### Finding the strain along [001] under uniaxial stress that gives Pb2SeS (P4/mmm) the wanted maximum zone-centre phonon frequency without LO shift

The goal is a maximum zone-centre phonon frequency without LO shift of 92.5 cm⁻¹ for Pb2SeS (P4/mmm), within 0.1 cm⁻¹. We vary the strain along [001] under uniaxial stress and calculate each setting with PBEsol in Quantum ESPRESSO. We can run the calculations only at 0, +1, +2 and +3 %.

We begin with 0 %, which gives 105.3 cm⁻¹. Our first run sits at an extreme setting, and its value comes out too high. Only settings on one side remain, so we try +1 % next, which gives 95.5 cm⁻¹. The direction is right but the step falls short. A run at +2 % gives 92.5 cm⁻¹. That is within the tolerance, so no further runs are needed.